# Finding the biaxial strain in the (001) plane at which TaWC2 (C2/m) reaches a target volume per atom

The task is to bring the volume per atom of TaWC2 (C2/m) to 10.486 Å³, within 0.020 Å³, by changing the biaxial strain in the (001) plane. Each run is a PBEsol calculation in GPAW 26.7.0. Only a fixed set of settings can be used. These are -2.25, -1.5, -0.75 and 0 %.

The first run, at 0 %, gives 10.630 Å³. So far the result is too high. Because stretching a crystal usually gives it more volume, the next setting is −0.75 %. It gives 10.529 Å³.

Still not there. We continue in the same direction to −1.5 %, which gives 10.432 Å³. The search ends without a match. The settings −1.5 % and −0.75 % are next to each other, and 10.486 Å³ lies between their results. Both miss the tolerance. −0.75 % comes closest, at 10.529 Å³. Linear interpolation between the two gives about −1.08 %.

All runs described above are listed here in order.

| strain (%) | volume per atom (Å³) |
|---|---|
| 0 | 10.630 |
| −0.75 | 10.529 |
| −1.5 | 10.432 |